### Searching films that contain platinum for a target surface energy

Using LAMMPS with EAM, surface energy is calculated candidate by candidate to find which of 16 films that contain platinum reaches 2.02 J/m² within 0.02 J/m².

The table below lists the mean nearest-neighbour distance of each candidate, known from earlier calculations.

```
candidate      crystal structure   film  mean nearest-neighbour distance (Å)
Co4NiPt2(100)               C2/m  8.5 Å                                2.497
PdPt4(100)                  C2/m  8.0 Å                                2.655
Fe2CoPt(001)                Cmcm  8.1 Å                                2.439
Fe2PdPt(110)                Pmmm  4.3 Å                                2.521
CoCuPt(11-20)               P3m1  6.6 Å                                2.513
Co2NiPt3(100)               C2/m  6.5 Å                                2.565
Au8Pt(001)                I4/mmm  6.1 Å                                2.757
FeCo2Pt(110)                Pmmm  8.4 Å                                2.495
AgPt(11-20)                 R-3m  8.3 Å                                2.655
Ni6Pt(11-20)                R-3m  6.4 Å                                2.473
Cu3Pt2(10-11)               R-3m  6.9 Å                                2.522
Pd2Pt3(10-11)               R-3m  7.1 Å                                2.644
PdPt(101)                 P4/mmm  9.0 Å                                2.664
Pd3Pt2(100)                 C2/m  8.1 Å                                2.669
Fe3Pd2Pt(110)             P4/mmm  7.7 Å                                2.585
NiCu2Pt(010)                  Cm  7.9 Å                                2.505
```

Among films that contain platinum, a larger mean nearest-neighbour distance has mostly gone with a lower surface energy in earlier results. The choice of candidates follows this trend.

We begin with NiCu2Pt(010), obtaining 2.35 J/m². A larger mean nearest-neighbour distance is needed, and Fe3Pd2Pt(110) (2.585 Å) is calculated next, returning 2.02 J/m². The result matches the target of 2.02 J/m², so this crystal is the one sought.